The question here is which pressure gives CuSn (NiAs type) a volume per atom of 17.3 Å³, within 0.1 Å³. It is answered by a series of PBEsol calculations in VASP 6.6.1. Calculations are available only at the settings 0, 2, 4 and 6 GPa.

Starting at 2 GPa, the calculation produces 18.0 Å³.

It is established that pressure lowers the volume per atom. Since the value so far is too high, the search moved to 4 GPa, where the calculation gave 17.6 Å³.

The last two results, joined by a straight line, point to about 5.5 GPa. Since the nearest available setting is 6 GPa, the next run is made there. It gives 17.3 Å³.

Since this value is within the tolerance of the target value, no further runs are needed.